Among 13 crystals of two elements, which one reaches a band gap of 1.7 eV, within 0.2 eV? Calculations with LDA in PySCF 2.15.1 go through them one at a time. Before these calculations, the crystal structures were relaxed with r2SCAN+rVV10.

The mean atomic mass of each candidate is already known and is listed below.

| candidate | structure | mean atomic mass (u) |
|---|---|---|
| SnO | P4/nmm | 67.35 |
| PbS | Cmcm | 119.63 |
| WSe2 | P6_3/mmc | 113.93 |
| BS | R-3m | 21.44 |
| PtO2 | CdI2 type | 75.69 |
| BN | zinc blende | 12.41 |
| BN | Fmm2 | 12.41 |
| GeH4 | P2_12_12_1 | 15.33 |
| GeTe | P3m1 | 100.11 |
| SnTe | Pnma | 123.16 |
| SnS | Pnma | 75.38 |
| SnO | rock salt | 67.35 |
| SnSe | P4/nmm | 98.84 |

Earlier results for crystals of two elements show that those with a higher mean atomic mass mostly have a smaller band gap, which helps guide the choice.

Candidate one is PtO2, and it gives 1.3 eV.

Since the value falls short, we turn to SnO (P4/nmm), with a lower mean atomic mass of 67.35 u. The result is 0.0 eV.

Here the rule of thumb fails: SnO (P4/nmm) lands further from the target. Mean atomic mass is clearly only part of the picture. The search continues. Since the value falls short, we turn to BS, with a lower mean atomic mass of 21.44 u. The result is 1.8 eV.

That is a match, which ends the search after three runs.